The task is to find the pressure at which NiAs (NiAs type) has a mean nearest-neighbour distance of 2.3735 Å, to within 0.0020 Å. I use LDA in SIESTA 5.4.2 for the runs. In this workflow I am limited to the settings 0, 2, 4 and 8 GPa.

The run at 2 GPa comes first and gives 2.3985 Å. The value so far is too high. Since pressure usually brings the atoms closer together, I moved to 8 GPa, which gave 2.3728 Å. This result is close enough to the target of 2.3735 Å, and I end the search after two runs.